Using UPET with PET-OMAD-S, the workflow calculates the density of 12 crystals that contain palladium one by one until it finds a value of 6.5 g/cm³, within 0.2 g/cm³.

The following table lists the known mean atomic mass of each candidate.

\begin{tabular}{lr}
\hline
candidate & mean atomic mass (u) \\
\hline
ZnPdF6 (R-3) & 35.7 \\
InPd (CsCl type) & 110.6 \\
AuPd3 (Cmmm) & 129.1 \\
CaPd2P2 (I4/mmm) & 63.0 \\
ZrPdGe (half-Heusler) & 90.1 \\
Pd2Mo (I4/mmm) & 102.9 \\
PdPtSn8 (C222) & 125.1 \\
Pd2PtSnTe4 (P-1) & 129.6 \\
Mg4AgPd3Sb4 (P-43m) & 84.3 \\
Ag2PdSn (Pmmn) & 110.2 \\
Al2CdPd (Heusler) & 68.2 \\
ZnCu2Pd (Heusler) & 74.7 \\
\hline
\end{tabular}

In earlier results for crystals that contain palladium, crystals whose mean atomic mass is higher mostly have a density that is higher, which serves as a guide for the selection.

The search starts with ZnCu2Pd, and the calculation gives 9.8 g/cm³.

This is too high, so the next candidate should have a lower mean atomic mass. The choice is ZnPdF6, whose mean atomic mass is 35.7 u, and it gives 4.8 g/cm³.

This is too low, so the next candidate should have a higher mean atomic mass. The choice is CaPd2P2, whose mean atomic mass is 63.0 u, and it gives 6.4 g/cm³.

Since the result lies within the tolerance around the target of 6.5 g/cm³, this crystal is the one sought, and the search is complete.